# Finding a crystal with a chosen change in volume per atom among point defects in crystals that contain lead

Calculations with rev-vdW-DF2 in Quantum ESPRESSO are made for one candidate after another, to find which of 10 point defects in crystals that contain lead has a change in volume per atom of -3.064 % within 0.200 %.

Earlier calculations give the distance to the site's neighbours of each candidate, listed below.

```
candidate  crystal structure                      defect  mean distance to neighbours (Å)
PbS                   P6_3mc  Cl-doped, cell of 36 atoms                             3.14
SiPbSe3                  R3m                      25% Ga                             2.32
ZnPbS2                   R3m  Br-doped, cell of 28 atoms                             2.72
TiPbSe2S2               P3m1  Sb-doped, cell of 24 atoms                             2.63
TiPbSe3                  R3m                      25% Nb                             2.63
MgPb3O4                 P4mm  Sb-doped, cell of 32 atoms                             2.10
GePbPBr               Pmn2_1                    12.5% Al                             2.40
Pb2SeS                  P4mm  Sb-doped, cell of 32 atoms                             2.95
Sn5PbO6                 P4mm                      20% Bi                             2.28
PbSe               rock salt                     6.25% I                             3.28
```

Earlier results for point defects in crystals that contain lead show that those with a larger distance to the site's neighbours mostly have a larger change in volume per atom. This guides the choice of candidates.

The calculation for Br-doped ZnPbS2, the first candidate, gives a change in volume per atom of 2.061 %. The value lies above the target. The next candidate has a smaller distance to the site's neighbours: Sn5PbO6 with 20% Bi, at 2.28 Å, which gives -2.418 %. The result exceeds the target, so the search turns to a smaller distance to the site's neighbours. With Sb-doped MgPb3O4, whose distance to the site's neighbours is 2.10 Å, the value is -3.106 %. The crystal therefore meets the requirement, and the search stops after three runs.